Controlling the strain normal to the plane of CdTe (zinc blende) through the biaxial strain in the (001) plane

To locate the biaxial strain in the (001) plane giving a strain normal to the plane of 3.33 % (within 0.30 %) for CdTe (zinc blende), a series of PBEsol calculations was run in ABINIT 10.8.3. The grid of settings comprised -2.4, -1.2, +1.2 and +2.4 % only.

A first calculation was made at +2.4 % and gave -3.32 %. The value obtained so far was too low. Since a crystal that is stretched in a plane usually gets thinner across it, the next run used +1.2 %, which gave -1.64 %. The straight line through the previous two runs crossed the target at about -2.3 %. At -2.4 %, the setting nearest to this, the value was 3.18 %. The value was within the tolerance, and the search was complete after three runs.